## Search over share of Sb replaced by As for a target lattice parameter a in GaAlSb2 (P3m1)

At which share of Sb replaced by As does the lattice parameter a of GaAlSb2 (P3m1) come to 4.3354 Å, within 0.0200 Å? We answer this with calculations using PBEsol in GPAW. We restrict the calculations to the settings 0, 25, 50, 75 and 100 %, since the setup admits no others.

We start at 75 % and obtain 4.0892 Å. The result falls short of the target. We test 50 % to learn which way the value moves and get 4.1625 Å. The value moves toward the target but falls short, so we go further, to 25 %, and obtain 4.2446 Å. The direction is right and the step too small. We run next at 0 %, which yields 4.3255 Å. That meets the tolerance, so no further run is needed.